We have 11 films that contain phosphorus and want the one whose ionisation energy is 6.3 eV, within 0.1 eV. Each candidate gets its own PBE0@PBE calculation in GPAW, one after another. The starting point is a set of structures relaxed with PBEsol, a different method from the one behind these results.

Earlier calculations provide the band gap for all of the candidates, collected in this table:

```
candidate	crystal structure	film	band gap (eV)
NaPF6(001)	Fm-3m	11.7 Å	10.273
AlGaSbP(11-20)	R3m	8.2 Å	2.072
Al2GaIn3As3P3(010)	Cm	12.3 Å	2.422
Li4PCl(11-20)	R-3m	8.4 Å	2.842
SrLi4P2(10-10)	R-3m	6.1 Å	1.346
Al2In2As3P(010)	Cm	6.2 Å	1.616
Na3PS4(001)	I-43m	17.3 Å	4.241
AlIn4SbP4(100)	I-4	18.7 Å	2.233
AlTlAsP(11-20)	P3m1	4.1 Å	3.114
Ga3As2P(11-20)	P3m1	3.9 Å	3.055
Al6Sb3AsP2(010)	Cm	18.6 Å	1.584
```

What guides the choice is a trend in earlier results for films that contain phosphorus: where the band gap is larger, the ionisation energy is mostly higher too. First up is SrLi4P2(10-10), which gives 3.8 eV. The value is too low. The next choice is therefore Na3PS4(001), which has a larger band gap of 4.241 eV, and its result is 6.8 eV. Following a straight line through the last two results lands at a band gap near 3.758 eV. AlTlAsP(11-20), at 3.114 eV, is the nearest remaining match, and it gives 6.4 eV. So the search stops here, since this crystal is the one we were after, found after three runs.